Objective: a density of 5.32 g/cm³ ± 0.20 g/cm³ among 11 crystals of space group Pmn2_1. Method: SevenNet-l3i5 in SevenNet 0.13.0, one candidate per run.

The known mean atomic mass of each candidate is listed below.

```
candidate   mean atomic mass (u)
TiCo2NiSi2                 46.77
TaAsO4                     53.31
NiRuSiSn                   76.64
ZnNiB                      44.96
MnCu2GeS4                  47.86
Li2ZnSiS4                  29.45
InCuSe2                    84.08
TiNbO4                     34.13
HfNiSi2                    73.34
Co2SiGe                    54.65
TiSnO4                     38.43
```

Earlier results for crystals of space group Pmn2_1 show that those with a higher mean atomic mass mostly have a higher density. This guides the choice of candidates.

Starting with Li2ZnSiS4, the calculated density is 2.47 g/cm³.

The result is too low. Co2SiGe, with a higher mean atomic mass (54.65 u), follows and gives 7.27 g/cm³.

By a linear estimate the target corresponds to a mean atomic mass of about 44.41 u. The nearest remaining candidate, ZnNiB (44.96 u), gives 6.85 g/cm³.

Above target. The next candidate, TiNbO4, has a lower mean atomic mass of 34.13 u and returns 4.94 g/cm³.

Fitting a straight line to the last two results gives a mean atomic mass near 36.28 u. TiSnO4, with 38.43 u, is closest among those left and returns 5.47 g/cm³.

That matches the target of 5.32 g/cm³, so this crystal is the one sought. The search is complete after five runs.